## Searching among crystals that contain gallium for a given shear modulus

The goal is a crystal with a shear modulus of 64.82 GPa, within 3.00 GPa, from among 14 crystals that contain gallium. Each candidate is computed separately using SevenNet-l3i5 in SevenNet 0.13.0.

For each candidate, the volume per atom is already available from previous calculations.

```json
[
  {"candidate": "ScAlGaInO6 (R3)", "volume per atom (Å³)": 10.91},
  {"candidate": "GaIn5Sb2As3P (Cm)", "volume per atom (Å³)": 30.15},
  {"candidate": "Al5GaWO12 (P1)", "volume per atom (Å³)": 9.54},
  {"candidate": "GaAlAs2 (P4/mmm)", "volume per atom (Å³)": 19.00},
  {"candidate": "Li4Al3GaO8 (P1)", "volume per atom (Å³)": 10.64},
  {"candidate": "AlGa3Cu4O8 (C2/m)", "volume per atom (Å³)": 11.06},
  {"candidate": "Y2Sc3GaN6 (P3m1)", "volume per atom (Å³)": 12.32},
  {"candidate": "Ca3Al2GaSb (Imm2)", "volume per atom (Å³)": 27.06},
  {"candidate": "Ga5InSb3AsP2 (Cm)", "volume per atom (Å³)": 26.33},
  {"candidate": "SrAlGaGe2O8 (P3)", "volume per atom (Å³)": 15.42},
  {"candidate": "Mg3GaInO6 (R3m)", "volume per atom (Å³)": 12.18},
  {"candidate": "AlGa2Cd3Bi3Te3 (Cm)", "volume per atom (Å³)": 34.99},
  {"candidate": "Al2GaInSb2As2 (Cc)", "volume per atom (Å³)": 28.23},
  {"candidate": "AlGaIn2N4 (P3m1)", "volume per atom (Å³)": 13.59}
]
```

Earlier results for crystals that contain gallium show that those with a larger volume per atom mostly have a lower shear modulus. This guides the choice. Starting with ScAlGaInO6, the result is 82.18 GPa. The result exceeds the target. The next candidate should have a larger volume per atom, and SrAlGaGe2O8, at 15.42 Å³, is chosen. It yields 30.78 GPa. A straight line through the two most recent points reaches the target at a volume per atom of roughly 12.43 Å³. The nearest candidate left is Y2Sc3GaN6, at 12.32 Å³, and its result is 99.07 GPa. By a linear estimate from the last two results, the target corresponds to a volume per atom near 13.87 Å³. AlGaIn2N4, with 13.59 Å³, is the closest remaining candidate and gives 66.68 GPa. The search is complete. This crystal is the one that was looked for.